Which of 12 crystals that contain silicon has a density of 4.9 g/cm³, within 0.2 g/cm³? The density is calculated with PBEsol in SIESTA, one candidate at a time. The mean atomic mass of each candidate is already known. The table lists it.

| candidate | structure | mean atomic mass (u) |
|---|---|---|
| Si2GeSnO8 | P3m1 | 31 |
| Co2NiSiGe | P3m1 | 55 |
| Co2NiSi6 | P-3m1 | 38 |
| Si3Ge3N8 | Imm2 | 30 |
| ZrHf3Si4 | Pm | 92 |
| SiSn | Fmmm | 73 |
| RuMo2Si6 | P-3m1 | 51 |
| Ta5Si3 | P6_3/mcm | 124 |
| HfNbW2Si4 | Pmm2 | 94 |
| SiGeO4 | Cmmm | 27 |
| Ti2SiN | P6_3/mmc | 34 |
| NbNiSi2Ge2 | F222 | 59 |

Earlier results for crystals that contain silicon show that those with a higher mean atomic mass mostly have a higher density. This guides the choice of candidate.

Ta5Si3 is calculated first. It gives 13.0 g/cm³.

The result is too high. We turn to a lower mean atomic mass and choose Ti2SiN (34 u). It yields 4.7 g/cm³.

This crystal meets the target of 4.9 g/cm³. No more candidates need testing.